## Target lattice parameter c for WMoTe2S2 (P3m1): search over the pressure

For WMoTe2S2 (P3m1), the pressure is to be found at which the lattice parameter c comes to 12.940 Å, with a tolerance of 0.040 Å. The runs are done with rev-vdW-DF2 in VASP. The runs are restricted to 0, 2, 4 and 6 GPa.

A first run at 0 GPa gives 13.277 Å. Because pressure usually shortens the lattice parameters, a value that is too high indicates on which side the next setting should lie. The setting 4 GPa was taken and yielded 12.717 Å. The linear estimate from the last two runs is about 2.4 GPa. At 2 GPa, the closest setting available, 12.933 Å is obtained. With this, the target of 12.940 Å is met within the tolerance, and the search is ended.